# Search among crystals that contain ruthenium for a target maximum zone-centre phonon frequency without LO shift

Which of 10 crystals that contain ruthenium has a maximum zone-centre phonon frequency without LO shift of 310.1 cm⁻¹, within 8.0 cm⁻¹? The maximum zone-centre phonon frequency without LO shift is calculated with revPBE in SIESTA 5.4.2, one candidate at a time. Earlier calculations provide the volume per atom for all candidates, as shown here.

| candidate | volume per atom (Å³) |
|---|---|
| BaRu2Bi2 (I4/mmm) | 27.510 |
| Ni3Pd2RuSi3 (Amm2) | 12.857 |
| HfRu (CsCl type) | 17.377 |
| TiRu (CsCl type) | 14.895 |
| ZrRu (CsCl type) | 17.739 |
| AlRu (CsCl type) | 13.690 |
| ZnNiRu2 (P4/mmm) | 13.385 |
| GaRu (CsCl type) | 14.239 |
| RuMoN2 (P-3m1) | 10.142 |
| Al2Ru (P-3m1) | 15.184 |

Within crystals that contain ruthenium, earlier data link a larger volume per atom with a lower maximum zone-centre phonon frequency without LO shift in most cases. This guides the choice, and the rule is not applied beyond crystals that contain ruthenium. A first calculation for TiRu yields 219.1 cm⁻¹. Below target, so a smaller volume per atom is needed. Ni3Pd2RuSi3, at 12.857 Å³, gives 387.4 cm⁻¹. Drawing a straight line through the last two results gives a volume per atom near 13.793 Å³. AlRu, with 13.690 Å³, is the closest left and gives 308.9 cm⁻¹. The value lies within the tolerance, so this crystal is the answer to the search.